Let us find, among 8 crystals of space group C2/m, one whose formation energy is −1.5430 eV/atom within 0.0900 eV/atom. We calculate the candidates one by one with SevenNet-l3i5 in SevenNet. For each candidate, the mean nearest-neighbour distance is known from earlier calculations and is shown in the table.

| candidate | mean nearest-neighbour distance (Å) |
|---|---|
| HfO2 | 2.00 |
| Mg2ZnO3 | 2.13 |
| Ni2PdPt | 2.62 |
| Sr2AgAuO4 | 2.19 |
| HfTiN2 | 2.18 |
| Co5Ir | 2.49 |
| MgBi2O6 | 2.07 |
| CoNi2Rh | 2.49 |

For crystals of space group C2/m, earlier results show the mean nearest-neighbour distance and the formation energy mostly rising together, so a larger mean nearest-neighbour distance suggests a higher formation energy. That guides our choice.

We start with HfTiN2, which gives −1.6824 eV/atom. Since the result is too low, Sr2AgAuO4 comes next. Its mean nearest-neighbour distance of 2.19 Å is larger. The calculation gives −1.5330 eV/atom. That matches the target of −1.5430 eV/atom, so the search ends with this crystal.